**Search among crystals of two elements for a crystal with a given elastic constant C33**

Which of 14 crystals of two elements has an elastic constant C33 of 258.3 GPa, within 20.0 GPa? I calculate the elastic constant C33 candidate by candidate with PET-MAD-S 1.6 in UPET. Before starting, I collect the known volume per atom of each candidate from earlier calculations in a table.

```
candidate,volume per atom (Å³)
NbCu5 (P6_322),12.72
HgTe (P3_121),33.29
Nb7V (I4/mmm),17.66
SrGa2 (P6/mmm),25.37
Sn4Pb (I-4m2),36.85
MoP (WC type),14.42
Si3P4 (P31c),20.66
NbMo2 (I4/mmm),16.47
TaRu2 (P6_422),15.36
Hf8C5 (R-3m),15.16
Pb4P (I4/mmm),28.93
SnC (P6_3mc),16.08
Ti3Pd2 (I4/mmm),16.03
CdBi2 (I4_122),35.20
```

Earlier results for crystals of two elements show that those with a larger volume per atom mostly have a lower elastic constant C33. I use this to guide the choice of the next candidate.

The first candidate is Nb7V, which gives 157.9 GPa. The value is below the target. I move to NbCu5, whose volume per atom is smaller (12.72 Å³), and obtain 266.6 GPa. This crystal is the one I was looking for, so the search ends here.